Of 11 crystals of space group C2, we looked for one with a band gap of 4.15 eV to within 0.20 eV, calculating the band gap with HSE06 in VASP for one candidate at a time. The geometries used here came from an earlier relaxation with PBE.

The table gives the mean atomic mass of each candidate, known in advance.

| candidate | mean atomic mass (u) |
|---|---|
| ScAlSi2O7 | 21.83 |
| In2AgAuI2N2 | 102.04 |
| TiGe2O6 | 32.12 |
| Li2TaNbO6 | 38.37 |
| YScAl2In2N6 | 41.79 |
| LuYSi2O7 | 39.28 |
| MgSc3HfIn3O12 | 43.71 |
| NaCrP2S7 | 32.85 |
| LiTaNbAgO6 | 48.47 |
| In2Cu2Te3S | 96.45 |
| BiSbTe3 | 142.71 |

In earlier results for crystals of space group C2, the band gap was mostly smaller when the mean atomic mass was higher. The candidates were chosen with this in mind.

1. We started with In2Cu2Te3S, which gave 0.82 eV.
2. To bring the value up, we picked LuYSi2O7, with a lower mean atomic mass of 39.28 u, and obtained 6.47 eV.
3. A straight line through the last two results put the target at a mean atomic mass of about 62.76 u. Of those left, LiTaNbAgO6 came nearest, at 48.47 u, and gave 3.86 eV.
4. Following a straight line through the last two points to a mean atomic mass of about 47.45 u, we chose MgSc3HfIn3O12 (43.71 u). The result was 4.02 eV.

With this result the crystal was identified, and the search was complete.